For TaVH (Cm), we search for the biaxial strain in the (001) plane that gives a mean nearest-neighbour distance of 1.8267 Å, within 0.0005 Å. Each run uses PBEsol in VASP. We can run the calculations only at 0, +0.5, +1 and +1.5 %.

We start at +1.5 % and get 1.8357 Å. With the value too high, we turn to +0.5 %, because stretching a crystal usually moves its atoms apart. This run gives 1.8286 Å. A straight line through the last two points meets the target at roughly +0.23 %. At 0 %, the nearest setting, we get 1.8265 Å. The result falls within the tolerance, and we stop after three runs.